Among 10 crystals of the Cu3Au type, we want one with a lattice parameter a of 3.245 Å, accepting a deviation of up to 0.050 Å. The candidates are run one by one with PBE+D4 in VASP.

The following table lists the mean atomic mass of each candidate, known before the search.

| candidate | mean atomic mass (u) |
|---|---|
| FeNi3 | 57.98 |
| Tl3Cu | 169.17 |
| AlC3 | 15.75 |
| ScAl3 | 31.48 |
| GdIn3 | 125.43 |
| W3Bi | 190.12 |
| ScRu3 | 87.04 |
| In3Se | 105.86 |
| Ni3Si | 51.04 |
| ScGa3 | 63.53 |

For crystals of the Cu3Au type, previous results suggest that the mean atomic mass and the lattice parameter a tend to rise together: a higher mean atomic mass mostly means a larger lattice parameter a. The search makes use of this. Our first calculation was for GdIn3. Its lattice parameter a is 4.604 Å. The target lies lower, so we went to a crystal with a lower mean atomic mass: ScAl3, at 31.48 u, which gives 4.058 Å. Since the value is too high, we picked AlC3, which has a lower mean atomic mass of 15.75 u. The result is 3.240 Å. This crystal meets the target within the tolerance, so no further candidates were needed after three runs.